Among 14 crystals that contain gallium, I searched for the one whose band gap is 4.727 eV, with a tolerance of 0.100 eV. I calculated the band gap for each candidate in turn using GLLB-SC in GPAW 26.7.0. Before these calculations, I had relaxed the crystal structures with r2SCAN.

The table below lists the mean atomic mass of each candidate, which was already known.

| candidate | structure | mean atomic mass (u) |
|---|---|---|
| Al2GaP3 | I-4m2 | 36.1 |
| YGaP2 | P-4m2 | 55.1 |
| GaIn3P4 | Amm2 | 67.3 |
| ZnGa2S4 | I-4 | 47.6 |
| HfAlGaMoO8 | Cm | 41.6 |
| GaInS3 | C2/m | 56.1 |
| GaN | rock salt | 41.9 |
| GaAlN2 | Pca2_1 | 31.2 |
| Ga3BN4 | P-43m | 34.5 |
| LiGaSeS | I2_12_12_1 | 46.9 |
| Al2GaSbAs2 | I-4m2 | 65.9 |
| GaAgTe2 | I-42d | 108.2 |
| ZnGa2S4 | I-42m | 47.6 |
| Ga2AsP | Cm | 61.3 |

Earlier results for crystals that contain gallium show that those with a higher mean atomic mass mostly have a smaller band gap. I used this to guide my choice.

1. I began the search with YGaP2 and obtained 1.011 eV.
2. Because the result was too low, I looked for a lower mean atomic mass and chose GaAlN2 at 31.2 u. I got 4.751 eV.

I took this crystal as the answer, having made two runs.